At which share of In replaced by Al does InAs (zinc blende) have a shear modulus of 28.8 GPa, to within 0.5 GPa? Calculations with PET-OMAD-S in UPET 0.3.1 are used to answer this. We can run the calculations at 0, 25, 50, 75 and 100 %, and at no other settings.

The search begins at 0 %, which gives 26.3 GPa.

Too low at the extreme setting means the remaining settings are all on one side. The next run uses 25 % and returns 26.7 GPa.

That step went the right way but not far enough, so the next run is at 75 %. It gives 31.9 GPa.

The linear estimate through the last two points is about 45 %. At 50 %, the nearest setting available, the result is 28.8 GPa.

With this result inside the tolerance, no further runs are needed.